The target is an electron affinity of 3.524 eV for GaAlN2 (P3m1), with a tolerance of 0.020 eV. The thickness of a film with (11-20) faces is varied, and each setting is calculated with vdW-DF in SIESTA. Relaxation of the structures was done earlier, with PBEsol. Only the values 4.7, 6.3, 7.9 and 9.4 Å can be sampled in the calculations.

The first run, at 4.7 Å, gives 3.797 eV. Run one used the outermost setting, and the value came out too high. The remaining settings are all on one side. The search moved to 6.3 Å. This run gave 3.513 eV. The result is within the tolerance, so the search stops. In total we made two runs.